The aim is to find the shear strain between [110] and [001] that brings the maximum zone-centre phonon frequency without LO shift of BP (zinc blende) to 817.9 cm⁻¹ within 1.0 cm⁻¹. We calculate this with r2SCAN in the unnamed plane-wave code. We compute this quantity only at 0, +1.5, +3 and +4.5 %.

We start at +3 % and obtain 836.1 cm⁻¹. This is too high, and a single run does not show which way to go, so we add a second run at +1.5 %, which gives 827.3 cm⁻¹. A linear estimate from the last two runs puts the target near −0.1 %, so we run at 0 %, the closest available setting, and obtain 818.2 cm⁻¹. This result lies within the tolerance, and the search ends.